**Determination of the strain along [001] under uniaxial stress at which NbNO (P2_1/c) attains a target mean nearest-neighbour distance**

The aim was to find the strain along [001] under uniaxial stress for which the mean nearest-neighbour distance of NbNO (P2_1/c) equals 2.0073 Å to within 0.0005 Å. To this end, PBE calculations were run with GPAW. Only the settings -3, -1.5, 0, +1.5 and +3 % can be used for the runs.

Initially, 0 % was used, and 2.0092 Å was obtained. With the value above the target and only one run available, a second point was required. At −1.5 %, 2.0114 Å was obtained. A linear estimate from the two most recent runs gives about +1.3 %. Since +1.5 % is the nearest available setting, it was used. The result was 2.0072 Å. The target of 2.0073 Å is thus met within the tolerance, and the search is ended after three runs.

The runs are summarized below in chronological order.

| strain (%) | mean nearest-neighbour distance (Å) |
|---|---|
| 0 | 2.0092 |
| −1.5 | 2.0114 |
| 1.5 | 2.0072 |